Formation energy among crystals of space group Pm

We look among 12 crystals of space group Pm for one with a formation energy of -0.517 eV/atom, within 0.030 eV/atom. Each candidate is calculated separately with PBE+D3(BJ) in VASP. Before starting, it helps to collect what earlier calculations tell us about the mean nearest-neighbour distance of each candidate:

```
candidate      mean nearest-neighbour distance (Å)
Ta2Mo2Se3S5                                 2.4540
Pt4TeSe4S3                                  2.4679
Al3GaC2O2                                   1.9207
Bi2SeS2                                     2.7963
NbW3SeS7                                    2.4223
Ga2Sb2Te5Se                                 2.8354
ScBi2SbTe4Se2                               2.8940
Bi2Sb2Te3Se2S                               2.8704
TiSnTe2Se2                                  2.6559
VW3Te6Se2                                   2.6305
NbReTe2S2                                   2.5239
Nb4Te7Se                                    2.7575
```

Previous results for crystals of space group Pm indicate that the formation energy is mostly higher when the mean nearest-neighbour distance is larger. That helps us choose among the candidates.

1. Our first candidate, Nb4Te7Se, gives -0.461 eV/atom.
2. The value exceeds the target, so TiSnTe2Se2, with a smaller mean nearest-neighbour distance of 2.6559 Å, comes next and gives -0.532 eV/atom.

The search ends here, since this is the crystal we wanted.